At which biaxial strain in the (001) plane does the density of NbW4Mo2 (Cm) reach 14.51 g/cm³, within 0.04 g/cm³? Runs with r2SCAN in VASP 6.6.1 answer this. The choice is limited to -1.5, 0, +1.5 and +3 %, since calculations are possible at these settings and at no others.

The first run, at 0 %, gives 15.01 g/cm³.

It is known that stretching a crystal usually lowers its density. Because the current value is too high, the next run used +1.5 % and obtained 14.76 g/cm³.

Drawing a straight line through the last two results puts the target near +3.0 %. The run at +3 %, the nearest setting, gives 14.49 g/cm³.

Since the result is within the tolerance, the search ends.